# Picking one of the films with (110) faces by its electron affinity

The question here is which of 12 films with (110) faces has an electron affinity of 4.163 eV, within 0.100 eV. The electron affinity is calculated with PBE0@PBE in GPAW, one candidate at a time. Before these calculations, the structures had been relaxed with PBEsol. We already have the band gap of each candidate from earlier calculations. I have listed them here:

```json
[
  {"candidate": "ZrHfO4(110)", "crystal structure": "I4_1/a", "film": "5.4 Å", "band gap (eV)": 5.49},
  {"candidate": "BaPbTe2(110)", "crystal structure": "–", "film": "10 Å, Pb at the surface", "band gap (eV)": 1.95},
  {"candidate": "ZnTe(110)", "crystal structure": "zinc blende", "film": "13.0 Å", "band gap (eV)": 3.29},
  {"candidate": "BaS(110)", "crystal structure": "rock salt", "film": "9.1 Å", "band gap (eV)": 3.85},
  {"candidate": "AlP(110)", "crystal structure": "zinc blende", "film": "13.6 Å", "band gap (eV)": 2.36},
  {"candidate": "ZnS(110)", "crystal structure": "zinc blende", "film": "11.4 Å", "band gap (eV)": 4.32},
  {"candidate": "AlAs(110)", "crystal structure": "–", "film": "8 Å, As at the surface", "band gap (eV)": 2.39},
  {"candidate": "SiS2(110)", "crystal structure": "I-42d", "film": "13.3 Å", "band gap (eV)": 4.26},
  {"candidate": "Na2BrCl(110)", "crystal structure": "P4/mmm", "film": "14.4 Å", "band gap (eV)": 6.60},
  {"candidate": "MgO(110)", "crystal structure": "rock salt", "film": "4.5 Å", "band gap (eV)": 3.60},
  {"candidate": "BaCdTe2(110)", "crystal structure": "–", "film": "10 Å, Cd at the surface", "band gap (eV)": 1.57},
  {"candidate": "ZnSe2(110)", "crystal structure": "Pa-3", "film": "4.4 Å", "band gap (eV)": 2.71}
]
```

In earlier results for films with (110) faces, the ones with a larger band gap were mostly the ones whose electron affinity was smaller, and that guided the order of the search.

The first candidate was MgO(110), with an electron affinity of 2.529 eV. That is too low, so the next candidate has a smaller band gap: BaCdTe2(110), with 1.57 eV. It gave 5.010 eV. The linear estimate from the last two results is a band gap of about 2.26 eV. The remaining candidate nearest to that is AlP(110), at 2.36 eV, and it gave 4.183 eV. With 4.183 eV, AlP(110) meets the target of 4.163 eV. In all, this took three runs.